We want to find the biaxial strain in the (001) plane at which NbCrS4 (Cmmm) has a volume per atom of 18.13 Å³, give or take 0.02 Å³. To do so, we run calculations with PBEsol in VASP 6.6.1. It helps to keep in mind that the calculations cover just -2.25, -1.5, -0.75 and 0 %, and nothing beyond these settings.

Starting at 0 %, the calculation returns 18.29 Å³. With the current result too high, physics offers a clear hint: stretching a crystal usually gives it more volume. Following that hint, the search moves to -0.75 %, which gives 18.13 Å³. With this, the target of 18.13 Å³ is met within the tolerance, and no further runs are needed.